The aim was to find, among 15 films that contain phosphorus, a crystal whose net spin moment per atom equals 0.74 μB to within 0.04 μB. Each candidate was calculated in turn using PBEsol in Quantum ESPRESSO. For reference, the previously calculated density of states near the Fermi level of each candidate is given in the table.

| candidate | crystal structure | film | DOS within 0.2 eV of the Fermi level (states/eV per atom) |
|---|---|---|---|
| SrCo2P2(101) | I4/mmm | 10.6 Å | 0.622 |
| Fe3B10P2(010) | – | 8 Å, P at the surface | 0.388 |
| Mn3AsP2(100) | – | 8 Å, As at the surface | 0.806 |
| Mn4AsP3(100) | – | 10 Å, As at the surface | 0.810 |
| Fe5B3P2(001) | – | 7 Å, P at the surface | 0.627 |
| CaCo2P2(100) | I4/mmm | 7.6 Å | 0.521 |
| Mn4P3Te(100) | – | 10 Å, Te at the surface | 0.744 |
| BaMn2P2(101) | I4/mmm | 7.2 Å | 0.794 |
| MnP(100) | Pnma | 10.3 Å | 0.802 |
| SrMn2P2(11-20) | P-3m1 | 7.5 Å | 0.694 |
| VNiP(110) | half-Heusler | 5.7 Å | 0.929 |
| BaMn2SbP(101) | – | 7 Å, Sb at the surface | 0.797 |
| FeCo2WP2(100) | Pmn2_1 | 7.2 Å | 1.025 |
| Mn4BP3(100) | – | 10 Å, B at the surface | 0.634 |
| Ca3Co6As4P2(101) | – | 11 Å, P at the surface | 0.676 |

Among films that contain phosphorus, earlier results show that a higher density of states near the Fermi level generally goes with a larger net spin moment per atom. This trend guided the choice of candidates.

CaCo2P2(100) was calculated first, with a net spin moment per atom of 0.00 μB. Since the value was too low, Mn4AsP3(100) was calculated next, its density of states near the Fermi level of 0.810 states/eV per atom being higher. The result was 0.90 μB. Joining the last two results by a straight line gives a density of states near the Fermi level of approximately 0.759 states/eV per atom for the target. The candidate nearest to this, Mn4P3Te(100) (0.744 states/eV per atom), returned 1.01 μB. Mn4P3Te(100) did not follow the expected trend and moved the result away from the target. Since the density of states near the Fermi level evidently does not account for everything, further candidates were calculated. Since the value was too high, Mn4BP3(100) was calculated next, its density of states near the Fermi level of 0.634 states/eV per atom being lower. The result was 0.76 μB. This crystal thus satisfies the target of 0.74 μB and concludes the search.